Task: find the biaxial strain in the (111) plane at which Y2Ti2O7 (Fd-3m) has a density of 4.959 g/cm³ (tolerance 0.010 g/cm³). Method: PBEsol, in Quantum ESPRESSO. Restriction: the setting is limited to -1.6, -0.8, 0, +0.8 and +1.6 %.

At -1.6 %, the first run gives 5.161 g/cm³. The value is too high. Given that stretching a crystal usually lowers its density, the appropriate next setting is 0 %. The run with 0 % gives 5.063 g/cm³. Estimate (straight line, last two runs): +1.70 %. Available setting closest to it: +1.6 %, with 4.965 g/cm³. The result lies within the tolerance around the target 4.959 g/cm³. The search stops after three runs.